Our target is an ionisation energy of 5.664 eV, with a tolerance of 0.030 eV, somewhere among 10 films that contain arsenic. We calculate the candidates one by one with LDA in GPAW. The relaxation of the structures was carried out with r2SCAN, before the calculations reported here.

Earlier calculations give the band gap of each candidate, listed in the table below.

```
candidate          crystal structure    film  band gap (eV)
RbAsF6(11-20)                    R-3  11.4 Å          5.257
Al3BiSbAs(11-20)                P3m1   4.3 Å          1.558
GaInAs2(11-20)                  P3m1   6.2 Å          0.830
Al2GaAsP2(010)                  Imm2   3.9 Å          1.978
AlGa4As5(11-20)                  R3m   6.0 Å          0.305
AlGaSbAs(11-20)                  R3m   6.3 Å          0.175
MgBe2As2(11-20)                P-3m1   3.8 Å          1.910
Ga2InSbAs2(11-20)               P3m1   6.4 Å          0.330
Ga3AlAs4(11-20)                 P3m1   4.0 Å          1.824
AlGa2As3(100)                   Imm2   4.0 Å          1.697
```

For films that contain arsenic, earlier results suggest that the ionisation energy is mostly higher when the band gap is larger. The choice of candidates follows this trend. First up is RbAsF6(11-20), with a result of 9.408 eV. That is too high, so the next candidate has a smaller band gap: GaInAs2(11-20), with 0.830 eV. It gives 5.459 eV. A linear estimate based on the last two results points to a band gap of about 1.060 eV. The nearest candidate still available is Al3BiSbAs(11-20), with 1.558 eV. It gives 5.187 eV. The result for Al3BiSbAs(11-20) moved away from the target, against the rule of thumb, so the band gap is not all that counts. The search goes on. Since the value is too low, we pick Al2GaAsP2(010), whose band gap is larger at 1.978 eV. The calculation gives 5.828 eV. Drawing a straight line through the last two results, we expect the target near a band gap of 1.871 eV. The closest remaining candidate is MgBe2As2(11-20) at 1.910 eV, which gives 5.665 eV. That settles it after five runs: this crystal is the one we were looking for.